**Which of the crystals of the CsCl type has the wanted maximum zone-centre phonon frequency without LO shift**

We are looking for a crystal among 8 crystals of the CsCl type whose maximum zone-centre phonon frequency without LO shift is 261 cm⁻¹, give or take 2 cm⁻¹. Each candidate is calculated separately with rev-vdW-DF2 in VASP 6.6.1.

We start from the volume per atom of each candidate, which earlier calculations provide. The table shows the values.

```
candidate  volume per atom (Å³)
CuW                       13.78
NbW                       16.74
ZnAu                      15.84
WMo                       15.76
MgSc                      22.78
MgAg                      17.96
FePd                      13.80
LuMg                      25.13
```

Among crystals of the CsCl type, a larger volume per atom mostly goes with a higher maximum zone-centre phonon frequency without LO shift, according to earlier results. That helps us decide which candidate to try.

Our first candidate, FePd, gives a maximum zone-centre phonon frequency without LO shift of 173 cm⁻¹. Since the result is too low, the next candidate should have a larger volume per atom. We take MgSc (22.78 Å³) and get 262 cm⁻¹. This is the crystal we were looking for, so the search stops here.